My aim is a crystal among 11 crystals that contain silver with a transverse speed of sound of 1.494 km/s, give or take 0.030 km/s. I run PET-OMAD-S calculations in UPET for one candidate after another. Here is the mean atomic mass of every candidate, known in advance.

| candidate | structure | mean atomic mass (u) |
|---|---|---|
| Cu2AgAu | P4/mmm | 108.0 |
| AlGaAg2S4 | I-4 | 55.1 |
| ZnAg2GeTe4 | I-4 | 108.0 |
| GaAg2BSeS3 | P1 | 58.9 |
| CuAg3Au2Sn6 | R-3 | 124.4 |
| Mg4AgAu3 | Im-3m | 99.5 |
| InAgTeSe | P1 | 107.3 |
| In2CoAg3O6 | C2/m | 59.0 |
| Cu2Ag2TeSe | P4mm | 91.6 |
| CuAgHgSiSe4 | I-4 | 89.5 |
| Cu2AgAuPd2Sn2 | Pm | 110.3 |

Earlier results for crystals that contain silver show that those with a higher mean atomic mass mostly have a lower transverse speed of sound, and I used this to guide my choice.

Starting with Cu2AgAuPd2Sn2, I get 1.603 km/s for the transverse speed of sound.

Since the result is too high, I moved to CuAg3Au2Sn6, whose mean atomic mass is higher at 124.4 u. The result is 1.473 km/s.

This is the crystal I was looking for, so the search ends after two runs.